We look for the biaxial strain in the (0001) plane that brings the mean nearest-neighbour distance of Sc3AlInN5 (R3m) to 2.2626 Å, within 0.0020 Å, calculating each setting with PET-OMat-S in UPET. We can only run the calculations at 0, +1.2, +2.4 and +3.6 %.

At 0 %, the first result is 2.2193 Å.

Because stretching a crystal usually moves its atoms apart and the current value is too low, the next setting to try is +1.2 %. This yields 2.2337 Å.

Following a straight line through the two latest results, the target should lie near +3.6 %. The run at +3.6 %, the nearest setting, gives 2.2631 Å.

This is within the tolerance, so the search ends here.